**Reaching a set volume per atom in Al3NiW (I4mm) by varying the pressure**

Which pressure puts the volume per atom of Al3NiW (I4mm) at 14.148 Å³, within 0.050 Å³? Calculations with PBE in VASP 6.6.1 settle it. Runs are only available at 0, 2.5, 5, 7.5 and 10 GPa.

Starting at 0 GPa: 14.237 Å³. Since pressure lowers the volume per atom and the value so far is too high, 2.5 GPa is the next setting to try. It gives 14.003 Å³. So the search ends without a match. Between neighbouring settings 0 GPa and 2.5 GPa the result passes 14.148 Å³, but neither is close enough. Best is 0 GPa, giving 14.237 Å³. Interpolating linearly, 14.148 Å³ would be reached at about 1.0 GPa.